### The lattice parameter c of BP (wurtzite) as a function of pressure, and where it hits the target

We look for the pressure that brings the lattice parameter c of BP (wurtzite) to 5.2699 Å, within 0.0040 Å, calculating each setting with r2SCAN in VASP 6.6.1. Only the settings 0, 2, 4 and 8 GPa are available, so the search is limited to these values.

At 0 GPa, the first result is 5.2900 Å. Because pressure usually shortens the lattice parameters and the current value is too high, the next setting to try is 2 GPa. This yields 5.2702 Å. This meets the target of 5.2699 Å within the tolerance. The search is complete.